A crystal with a chosen effective electron mass among crystals that contain aluminium

Task: among 8 crystals that contain aluminium, find one with an effective electron mass of 0.934 mₑ, within 0.006 mₑ. Method: TASK. Program: GPAW. One candidate per run. The crystal structures were relaxed beforehand with HSE06, a different method. The candidates and their band gap, as known from earlier calculations, are as follows.

| candidate | band gap (eV) |
|---|---|
| AlCuSe2 (I-42d) | 2.2 |
| AlAuSe2 (I-42d) | 1.3 |
| AlCuTe2 (Ama2) | 0.8 |
| AlCd2AgSe4 (I-42m) | 2.2 |
| AlN (rock salt) | 6.6 |
| Ba2TaAlO6 (Fm-3m) | 4.7 |
| AlCd2AgS4 (I-42m) | 2.8 |
| AlGaCu2Se4 (I-4) | 1.5 |

Earlier data on crystals that contain aluminium: band gap and effective electron mass mostly rise together. So a larger band gap points to a larger effective electron mass. This guides the selection.

1. Start with AlAuSe2. The run gives 0.147 mₑ.
2. Too low. So the next candidate has a larger band gap. This is Ba2TaAlO6, at 4.7 eV. Result: 0.935 mₑ.

It meets the target of 0.934 mₑ within the tolerance. The search stops after two runs.